# Finding a target volume per atom among crystals that contain chlorine

We look for a volume per atom of 21.91 Å³, within 0.90 Å³, among 16 crystals that contain chlorine. Each candidate is calculated separately. The method is PET-MAD-S 1.6, the program UPET.

For each candidate we already know the mean atomic mass:

```
candidate               mean atomic mass (u)
Cu2AuCl3 (P-3m1)                        71.7
Na4AgBr2Cl3 (Immm)                      46.6
CsRbSCl6 (P4_2/mmc)                     51.5
CsSrCl3 (Cmcm)                          65.4
NaCl (NiAs type)                        29.2
Li5NCl2 (R-3m)                          15.0
TiZnCl6 (R-3)                           40.7
Rb2LiRhCl6 (P-3m1)                      49.3
Cs3BrCl2 (P-6m2)                        91.6
Na3BiSbCl9 (P3m1)                       51.3
K2SnI4BrCl (I4mm)                       91.1
Cs2BaSnBr2Cl4 (I4/mmm)                  82.3
K6NCl3 (Fm-3m)                          35.5
K2Na3Cl5 (I4/mmm)                       32.4
CsScCl4 (P4_2/nmc)                      53.3
Cs4Br3Cl (Cmmm)                        100.9
```

Earlier results hold a useful hint for crystals that contain chlorine. Those with a higher mean atomic mass tend to have a larger volume per atom. So the mean atomic mass guides the search.

Our first choice is Rb2LiRhCl6. The calculated volume per atom is 25.31 Å³.

The value is above the target. Next comes TiZnCl6, whose mean atomic mass is lower at 40.7 u. The result is 21.88 Å³.

So this is the crystal we were looking for.